# Tuning the biaxial strain in the (001) plane to reach a chosen density in Sr2TiMnO6 (P4/mmm)

Here is the question. At which biaxial strain in the (001) plane does the density of Sr2TiMnO6 (P4/mmm) reach 5.389 g/cm³, within 0.010 g/cm³? We answer it with PBEsol calculations in GPAW. Nothing between the listed points is computed. The available settings are -1.6, -0.8, 0, +0.8 and +1.6 %.

At 0 %, the first run gives 5.454 g/cm³.

Right now we are too high. From physics, stretching a crystal usually lowers its density. So the next run should use +0.8 %. That run gives 5.394 g/cm³. This meets the target 5.389 g/cm³ within the tolerance. No more runs are needed.